To find the biaxial strain in the (100) plane at which HfTi3O8 (C2/m) attains a density of 5.717 g/cm³, within 0.006 g/cm³, we performed a series of PET-OMAD-S calculations with UPET. Since runs are possible only at 0, +1, +2 and +3 %, the answer is restricted to these values.

Starting at 0 %, we obtain 5.762 g/cm³. It is known that stretching a crystal usually lowers its density. As the current result was too high, this pointed to +2 % as the next setting, and the run there gave 5.677 g/cm³. The straight line defined by the last two results crosses the target at approximately +1.1 %, so the next run was made at +1 %, the nearest available setting. It yields 5.720 g/cm³. With 5.720 g/cm³ at +1 %, the target is met, and the search was completed in three runs.

A complete record of the runs discussed above is given in the table that follows, in the order of their execution.

```json
[
  {"strain (%)": 0, "density (g/cm³)": 5.762},
  {"strain (%)": 2, "density (g/cm³)": 5.677},
  {"strain (%)": 1, "density (g/cm³)": 5.720}
]
```